Task: find the thickness of a film with (11-20) faces at which the mean nearest-neighbour distance of NaCrS2 (R-3m) reaches 2.397 Å, within 0.003 Å. Each trial is an r2SCAN calculation in the unnamed code. Runs can only be set up at the following settings: 3.5, 5.3, 7.1 and 8.8 Å.

The search begins at 5.3 Å, which gives 2.412 Å.

With the result above the target and only one run done, the direction is unclear. A run at 3.5 Å gives 2.398 Å.

The target of 2.397 Å is now met within the tolerance, and the search is complete.